### Search for a wanted elastic constant C12 among crystals that contain germanium

This memo describes a search among 9 crystals that contain germanium for a crystal whose elastic constant C12 is 125.7 GPa, within 5.0 GPa. Each candidate is calculated in turn with HSE06 in the unnamed plane-wave code. From earlier calculations, the volume per atom is already known for each candidate. The values are as follows.

| candidate | volume per atom (Å³) |
|---|---|
| ZrNiGe (half-Heusler) | 16.62 |
| GeO2 (I-42d) | 16.56 |
| ZrNiGe2 (P4/nmm) | 16.07 |
| RuGe2 (I4/mcm) | 15.27 |
| TiMnIrGe (F-43m) | 13.22 |
| FeCo2Ge (Heusler) | 11.69 |
| BaAuSi2Ge (I4mm) | 21.28 |
| SrCuAuGe2 (I-4m2) | 20.13 |
| SrCuPdGe2 (I-4m2) | 19.36 |

Among crystals that contain germanium, a larger volume per atom has mostly gone together with a lower elastic constant C12 in earlier results, and the search uses this to choose the next candidate.

The first candidate is FeCo2Ge, and its elastic constant C12 comes out at 149.3 GPa. The result is above the target. We therefore move to a crystal with a larger volume per atom, namely TiMnIrGe (13.22 Å³), which gives 158.9 GPa. With TiMnIrGe, the value moved away from the target despite the rule of thumb, so the volume per atom is not the whole story. The search carries on from here. Since the value is too high, the next choice is ZrNiGe2, with a larger volume per atom of 16.07 Å³. The result is 58.8 GPa. From the last two results, a straight line reaches the target at a volume per atom of roughly 14.17 Å³. The remaining candidate closest to this is RuGe2, at 15.27 Å³, and it gives 125.6 GPa. This is the crystal the search was looking for.